Here we search 17 films that contain nitrogen for an ionisation energy of 6.0 eV, allowing 0.1 eV either way. Every calculation is an r2SCAN+rVV10 run in VASP 6.6.1, made for one candidate before moving on. All geometries were taken from earlier relaxations with PBE.

Earlier calculations have provided the band gap for every candidate. These are collected in the following table.

```
candidate           crystal structure                    film  band gap (eV)
LuN(001)                    rock salt                  11.9 Å            0.6
AlGaAsN(11-20)                    R3m                   5.3 Å            0.8
Si15Sb2N18(0001)                    –  7 Å, Sb at the surface            1.7
GaN(10-10)                   wurtzite                   5.6 Å            2.1
Lu2Sc4Al3N9(10-10)                  –  8 Å, Lu at the surface            0.7
MgZrN2(11-20)                    R-3m                   6.4 Å            2.0
AlNO4(100)                        I-4                   9.2 Å            3.1
GaAlN2(11-20)                       –  8 Å, Ga at the surface            2.4
AlGa2N3(11-20)                   P3m1                   4.8 Å            1.6
B2AsN(010)                       C2/m                   6.5 Å            0.3
YScN2(100)                          –   8 Å, Y at the surface            0.2
InN(110)                  zinc blende                  14.3 Å            0.4
ScN(110)                    rock salt                  16.0 Å            0.4
NbN(110)                       I4_1md                   7.2 Å            0.2
Y2Sc4Al3N9(10-10)                   –   8 Å, Y at the surface            0.6
Sc4Al3Ga2N9(10-10)                  –  8 Å, Ga at the surface            0.2
AlN(10-10)                   P6_3/mmc                  14.3 Å            2.1
```

We are guided by earlier results for films that contain nitrogen: within this group, a larger band gap mostly goes with a higher ionisation energy.

Take AlGa2N3(11-20) first. Its calculated ionisation energy is 5.7 eV. The target has not been reached, and so the next choice is Si15Sb2N18(0001), with a larger band gap (1.7 eV). This gives 5.4 eV. Contrary to the rule of thumb, Si15Sb2N18(0001) takes us further from the target. Clearly the band gap does not settle the matter alone, and we continue. Since the value is too low, we choose GaN(10-10), with a larger band gap of 2.1 eV, and obtain 6.0 eV. This is the crystal we were looking for, so the search ends here.